# The volume per atom of crystals of three elements: finding a match to a target

One at a time, 13 crystals of three elements are calculated with GFN1-xTB in tblite until one has a volume per atom of 25.370 Å³, within 0.600 Å³. The mean atomic mass of each candidate is already known:

\begin{tabular}{lrr}
\hline
candidate & structure & mean atomic mass (u) \\
\hline
HfSi4C5 & Imm2 & 35.09 \\
Si2GeSn2 & Imm2 & 73.24 \\
B4SbN3 & P-43m & 25.88 \\
In6As5P & Cm & 91.21 \\
Si3GeC4 & R3m & 25.62 \\
Si2Ge5Sn5 & Cm & 84.41 \\
Al5GaP6 & P31m & 32.54 \\
In8As3P5 & Pm & 81.14 \\
AlIn4P5 & I-4m2 & 64.11 \\
In3AsP2 & Pmn2\_1 & 80.22 \\
Ga7BAs8 & Pm & 68.64 \\
Ga3AlAs4 & R3m & 66.98 \\
Si20SnC3 & P3m1 & 29.85 \\
\hline
\end{tabular}

In earlier results for crystals of three elements, mean atomic mass and volume per atom mostly rise together, a higher mean atomic mass coming with a larger volume per atom. The next candidate is chosen accordingly.

First comes Si20SnC3, which gives 19.278 Å³. The value is too low, so AlIn4P5 is tried next for its higher mean atomic mass of 64.11 u. It gives 25.379 Å³. That meets the target of 25.370 Å³, and the search stops after two runs.